**Among crystals of space group Pmmn: a crystal with a target volume per atom**

For 8 crystals of space group Pmmn, a volume per atom of 11.45 Å³ is sought, within 0.20 Å³. One candidate at a time is calculated, using MACE-MPA-0 in MACE 0.3.16. Known values of mean atomic mass are given for all candidates in the following table.

| candidate | mean atomic mass (u) |
|---|---|
| InBN2 | 38.4 |
| Pd3Sn | 109.5 |
| AlCo3 | 50.9 |
| CoNiIr2Ru4 | 113.3 |
| CuAu | 130.3 |
| AlCo | 43.0 |
| InAu2Sb | 157.6 |
| PtIr | 193.7 |

Earlier results are available for crystals of space group Pmmn. They show that those with a higher mean atomic mass mostly have a larger volume per atom, and the candidates are chosen accordingly.

1. The search begins with CuAu. It gives 15.23 Å³.
2. This is too high. So a crystal with a lower mean atomic mass is taken next: AlCo3, with 50.9 u. It gives 11.46 Å³.

The target of 11.45 Å³ is met by this crystal. The search stops here.